Suppose we need the formation energy of In2CdSe4 (I-4) to be -0.7956 eV/atom, within 0.0030 eV/atom. We find the share of Se replaced by S that achieves this by calculating with r2SCAN in GPAW at one setting after another. The available settings are 0, 25, 50, 75 and 100 %. Any answer therefore has to be one of these values.

Our first calculation is at 25 %. The result is -0.7500 eV/atom. The value is above the target. With only one point we cannot yet say in which direction to move, so we try 75 % next and get -0.7796 eV/atom. We moved in the right direction but stopped short of the target. Going on to 100 % gives -0.7958 eV/atom. That is close enough to the target of -0.7956 eV/atom, and no further runs were needed. In total the search took three runs.